# Screening crystals of space group P3m1 that contain carbon for a target elastic constant C33

This workflow searches 16 crystals of space group P3m1 that contain carbon for an elastic constant C33 of 88 GPa, accepting results within 10 GPa. Each candidate is calculated in turn with PET-OMAD-S in UPET.

For reference, the table below lists the volume per atom of every candidate, taken from earlier calculations.

```
candidate    volume per atom (Å³)
SiGePbC                      19.7
Ta4VWC6                      10.5
GePbC                        19.2
TaSi5C6                      11.0
GeSn2Pb4C                    31.4
TaNbSi2C4                    12.2
Ta2Nb2CN                     13.5
HfVWC3                       10.3
GeSn2C                       21.6
Nb2Si4Ge3C3                  16.4
Nb2MoCN2                     10.5
GePb2C                       24.6
ZrHfWC3                      11.6
Al2CuGeC                     14.5
AlWAsC                       16.1
Nb2VCN2                      10.0
```

For crystals of space group P3m1 that contain carbon, earlier calculations indicate that a lower elastic constant C33 mostly accompanies a larger volume per atom. The candidates are ranked accordingly.

1. The search starts with Ta4VWC6. Its elastic constant C33 comes out at 457 GPa.
2. The result lies above the target. We therefore move to a larger volume per atom and try GePb2C (24.6 Å³), which gives 92 GPa.

As this falls within the tolerance, the search ends with this crystal after two runs.